The mean nearest-neighbour distance of Zr4Fe3Mo5 (C2/m) depends on the strain along [010] under uniaxial stress. We look for the strain along [010] under uniaxial stress at which it equals 2.7082 Å, within 0.0010 Å. All runs use PET-OMat-S in UPET 0.3.1. The allowed settings are -1, 0, +1 and +2 %, and no others.

Step 1: run at +1 %. The value is 2.6995 Å.

The value falls short of the target. We do not yet know the direction of change, so a second run is made at +2 %. The result is 2.6918 Å.

From the last two points, a straight line predicts the target at roughly -0.1 %. We choose 0 %, which is closest. The result is 2.7089 Å.

That is close enough to 2.7082 Å. No further run is needed.